At what strain along [11-20] under uniaxial stress is the minimum direct gap of HfSiC2 (P6_3mc) 0.790 eV, to within 0.020 eV? We find out with PBEsol calculations in Quantum ESPRESSO 7.5. Runs are possible only at -3, -1.5, 0, +1.5 and +3 %.

The first run, at +1.5 %, gives 1.165 eV. The value lies above the target, and a single point gives no direction. We therefore try +3 % and get 1.233 eV. The last step went the wrong way, so the next run lies on the other side, at 0 %. It gives 1.040 eV. By a straight line through the two latest runs, the target falls at about −3.9 %. The closest setting, −3 %, yields 0.787 eV. This lies within the tolerance, so the search ends after four runs.